### K2Na2I2O (I4/mmm): adjusting the pressure to obtain a set volume per atom

The aim of this part was to find the pressure at which the volume per atom of K2Na2I2O (I4/mmm) reached 28.9 Å³, within 0.2 Å³. To answer this, calculations were run with PBEsol in VASP. Because runs were possible at 0, 1, 2 and 4 GPa only, the search was restricted to this set of settings.

The first run, at 0 GPa, gave 30.4 Å³. At this point the value was too high. From physics, pressure lowers the volume per atom. Following this, 2 GPa was run next and gave 27.7 Å³. The last two runs, joined by a straight line, pointed to about 1.1 GPa. Since the nearest available setting was 1 GPa, the run was made there. It gave 28.9 Å³. The result was within the tolerance, and the search ended here after three runs.